# Screening crystals that contain mercury for a target effective hole mass

Goal: an effective hole mass of 0.695 mₑ, within 0.030 mₑ, among 12 crystals that contain mercury. Candidates are run singly with PBE+D3(BJ) in GPAW. Earlier calculations provide the following minimum direct gaps for the candidates.

| candidate | structure | minimum direct gap (eV) |
|---|---|---|
| Hg2PbSeS2 | I-4m2 | 0.6 |
| MgHgI4 | P-4m2 | 1.8 |
| Rb2HgF4 | I4/mmm | 3.5 |
| Zn2HgTe3 | P6_3mc | 0.3 |
| MgHgI4 | P2_1/m | 1.7 |
| ZnCdHgS3 | P3m1 | 0.6 |
| CdHgBr4 | P-4m2 | 1.8 |
| ZnHgI4 | P-4m2 | 1.6 |
| CdHgI4 | P-4m2 | 1.5 |
| Cd2Hg2I5Cl3 | Pmm2 | 1.3 |
| HgPb2I6 | P3m1 | 1.6 |
| MgHgBr4 | P-4m2 | 2.1 |

Among crystals that contain mercury, a larger minimum direct gap has mostly gone with a larger effective hole mass in earlier results. The search uses this to choose candidates.

1. The search starts with ZnCdHgS3: effective hole mass is 0.233 mₑ.
2. MgHgI4 (P-4m2) follows, chosen for its larger minimum direct gap of 1.8 eV. Result: 0.803 mₑ.
3. The value is too high. CdHgI4, whose minimum direct gap is smaller at 1.5 eV, gives 0.565 mₑ.
4. From a straight line through the last two points, the target lies at a minimum direct gap of roughly 1.7 eV. MgHgI4 (P2_1/m), with 1.7 eV, comes closest and gives 0.712 mₑ.

The target is met within the tolerance, and this crystal ends the search.